Target: a volume per atom of 13.60 Å³ ± 0.01 Å³ for Ba2ZrTiO6 (Fm-3m). The setting varied is strain along [110] under uniaxial stress, and each run is a PBEsol calculation in the unnamed code. The available settings are limited to 0, +0.5, +1 and +1.5 %.

Run 1 is at 0 % and gives 13.49 Å³. The current value is too low, and stretching a crystal usually gives it more volume. The search therefore continued with +1 %, which produced 13.56 Å³. The last two runs, joined by a straight line, point to about +1.57 %. Taking the nearest available setting, +1.5 %, gives 13.60 Å³. As this is close enough to the target of 13.60 Å³, no further runs were needed.